**SrO (rock salt): the share of Sr replaced by Mg required for a specified transverse speed of sound**

The question addressed here was at which share of Sr replaced by Mg the transverse speed of sound of SrO (rock salt) would equal 4.770 km/s to within 0.070 km/s. It was answered with PBEsol calculations in Quantum ESPRESSO. The grid of settings comprised 0, 25, 50 and 75 % only.

A first calculation was made at 25 % and gave 3.710 km/s. Since the value was below the target and one run gave no indication of direction, a second calculation was performed at 50 %, yielding 4.125 km/s.

According to a linear estimate based on the last two runs, the target lay at about 89 %. The next run was therefore made at 75 %, giving 4.757 km/s. The result met the target of 4.770 km/s within the tolerance, so no further runs were made.

All runs described above are listed in the table below in the order in which they were performed.

```
share replaced (%),transverse speed of sound (km/s)
25,3.710
50,4.125
75,4.757
```